The task is to find the biaxial strain in the (001) plane at which CrCoNi2B4 (Pm) has a density of 7.155 g/cm³, within 0.008 g/cm³. Each trial is a PBEsol calculation in CP2K. The settings at which a run can be made are -1.5, -0.75, 0, +0.75 and +1.5 %, and none besides.

The first run, at -1.5 %, gives 7.232 g/cm³.

As the current value is too high and stretching a crystal usually lowers its density, the search moves to 0 %. This gives 7.156 g/cm³.

This meets the target of 7.155 g/cm³ within the tolerance, and the search ends after two runs.